Reaching a target strain normal to the plane for NiSb2 (Pnnm) by adjusting the biaxial strain in the (001) plane

Our task concerns NiSb2 (Pnnm). We look for the biaxial strain in the (001) plane at which its strain normal to the plane is -1.5 %, within 0.3 %. The calculations use MACE-MPA-0 and run in MACE 0.3.16. Only the following settings can be chosen for a run: -2.4, -1.2, +1.2 and +2.4 %.

Let us start with +2.4 %. The result is -2.9 %.

The current value is too low. Here the physics helps, since a crystal that is stretched in a plane usually gets thinner across it. The next setting is therefore -1.2 %. It gives 1.2 %.

From the last two runs, a linear estimate gives about +1.2 %. The nearest available setting is +1.2 %. It yields -1.4 %.

This value lies within the tolerance. The search ends after three runs.